### Setting the mean nearest-neighbour distance of SnO (Pmn2_1) by varying the biaxial strain in the (010) plane

For SnO (Pmn2_1), the biaxial strain in the (010) plane giving a mean nearest-neighbour distance of 2.1754 Å (within 0.0006 Å) is determined by a series of rVV10 runs in VASP. Calculations are available for -3, -2, -1 and 0 % only.

The search is started at 0 %, which gives 2.1716 Å.

Since the value at the extreme setting was already too low, the search is limited to the settings on one side. −2 % is tried next and gives 2.1792 Å.

The target is estimated at about −1.0 % by a straight line through the last two points. A run at −1 %, the nearest available setting, gives 2.1754 Å.

This result lies within the tolerance, so no further runs are made.